The defect formation energy of point defects in crystals that contain iron and the choice of a candidate

This search covers 8 point defects in crystals that contain iron. The target is a defect formation energy of 2.052 eV, within 0.080 eV, calculated with PET-OMat-S in UPET for one candidate at a time.

From earlier calculations, the candidates have the following values of maximum shift of a host atom.

<table>
<tr><th>candidate</th><th>crystal structure</th><th>defect</th><th>max. shift of a host atom (Å)</th></tr>
<tr><td>FeCo2MoP2</td><td>P-62m</td><td>N interstitial, cell of 37 atoms</td><td>0.6</td></tr>
<tr><td>FeCo2Ni4Pt</td><td>P-4m2</td><td>Co-on-Fe antisite, cell of 32 atoms</td><td>0.0</td></tr>
<tr><td>FeNi</td><td>Fmmm</td><td>Ni-on-Fe antisite (next to 6 Fe and 6 Ni), cell of 32 atoms</td><td>0.0</td></tr>
<tr><td>ZrNbFe4</td><td>F-43m</td><td>Nb-on-Fe antisite, cell of 24 atoms</td><td>0.1</td></tr>
<tr><td>FeSe2</td><td>Pnnm</td><td>Cu interstitial, cell of 25 atoms</td><td>0.2</td></tr>
<tr><td>Ga2FeSe4</td><td>P-42m</td><td>Se vacancy, cell of 27 atoms</td><td>0.6</td></tr>
<tr><td>Fe6NiPt</td><td>Fm-3m</td><td>Fe-on-Pt antisite, cell of 32 atoms</td><td>0.0</td></tr>
<tr><td>GaFe6Bi</td><td>P-6m2</td><td>Fe vacancy (site 1 of 2), cell of 23 atoms</td><td>0.2</td></tr>
</table>

Previous calculations on point defects in crystals that contain iron show a tendency for the defect formation energy to be higher when the maximum shift of a host atom is larger, and this informs the selection.

Starting with the Co-on-Fe antisite in FeCo2Ni4Pt, the result is 0.195 eV. The result falls short of the target, so the search turns to a larger maximum shift of a host atom. With the N interstitial in FeCo2MoP2, whose maximum shift of a host atom is 0.6 Å, the value is 2.293 eV. As the value is above the target, the Cu interstitial in FeSe2 is tried next, having a smaller maximum shift of a host atom (0.2 Å). It yields 2.021 eV. This matches the target of 2.052 eV within the tolerance, so the search is complete.